## Locating a crystal of required bulk modulus among crystals of space group P3m1 that contain carbon

The task is to find, among 15 crystals of space group P3m1 that contain carbon, one with a bulk modulus of 113.5 GPa ± 9.0 GPa. The candidates are calculated one after another with PBEsol in the unnamed code. The formation energy of each candidate is known from earlier calculations and is listed below.

| candidate | formation energy (eV/atom) |
|---|---|
| ZrNbCN | -1.1612 |
| TaMo2CN2 | -0.6413 |
| Ta2NbSiC4 | 0.0409 |
| TiNb2GeC4 | 0.1430 |
| Ta3NbC2 | -0.6384 |
| Si7SnC8 | -0.0682 |
| TaV2CN2 | -0.9265 |
| Ti2NbCN2 | -1.4329 |
| HfTi3Al2C2 | -0.7350 |
| TaWCN | -0.7063 |
| Si7GeC8 | -0.1875 |
| SnPbC2 | 1.1134 |
| TiTaSi2C4 | -0.0650 |
| TaWSiC | -0.2084 |
| ZrAl2W3C2 | -0.2258 |

For crystals of space group P3m1 that contain carbon, earlier results suggest that a higher formation energy usually comes with a lower bulk modulus, so the choice follows that trend.

The first candidate is ZrAl2W3C2. Its bulk modulus comes out as 198.4 GPa.

Since the value exceeds the target, we turn to a crystal with a higher formation energy, TiNb2GeC4 (0.1430 eV/atom). Its result is 180.9 GPa.

The last value is too high. Choosing a higher formation energy leads to SnPbC2, with a formation energy of 1.1134 eV/atom, which gives 114.9 GPa.

This crystal is the one sought, and the search ends.